Matching a wanted volume per atom within a set of crystals that contain zirconium

We search 11 crystals that contain zirconium for a volume per atom of 11.3 Å³, within 0.2 Å³, running SevenNet-0 in SevenNet for one candidate at a time.

The mean atomic masses of all candidates are available beforehand and listed here:

```
candidate    structure  mean atomic mass (u)
ZrO2          P4_2/nmc                  41.1
Zr2HfN3           P2/m                  67.2
Zr4ZnGeC2        P-6m2                  65.9
ZrV2       cubic Laves                  64.4
ZrHf3O8           P2/m                  62.9
ZrHfSn2O8          P-1                  52.9
ZrHfTi2O8         C222                  41.1
ZrTiH2            Pmmm                  35.3
ZrSi2GeO8           Pm                  29.0
Zr2HfO6         I4/mmm                  50.8
ZrTaCN            R-3m                  74.5
```

For crystals that contain zirconium, earlier results show that the volume per atom is mostly larger where the mean atomic mass is higher. We let this guide the search.

We start with Zr4ZnGeC2. Its volume per atom comes out as 17.1 Å³.

The last value is too high. A lower mean atomic mass points to ZrSi2GeO8, at 29.0 u, which gives 9.7 Å³.

A linear estimate based on the last two results gives a mean atomic mass of about 37.0 u. The closest remaining candidate, ZrTiH2 with 35.3 u, gives 11.4 Å³.

The result is close enough to 11.3 Å³, so we have found the crystal we were after.